Finding the pressure that gives CdTe (zinc blende) the wanted band gap

We want to find the pressure at which CdTe (zinc blende) has a band gap of 1.06 eV, give or take 0.03 eV. To find it, we run PBEsol in the unnamed plane-wave code. We can only run the calculation at a fixed set of settings, namely -2, -1, 0, 0.3, 0.7, 1.5, 3, 5, 7.5 and 10 GPa.

We start at 0 GPa and get 0.65 eV.

That's too low, but one run doesn't tell us which way to go, so we try -1 GPa next. It gives 0.57 eV.

Using a straight line through the two latest runs, we'd expect the target at about 5.12 GPa. We run the nearest setting, 5 GPa, and get 0.94 eV.

If we draw a straight line through the last two runs, it reaches the target at about 6.95 GPa. The nearest setting we can use is 7.5 GPa, and that gives 1.04 eV.

That is within the tolerance, so the search ends here, after four runs.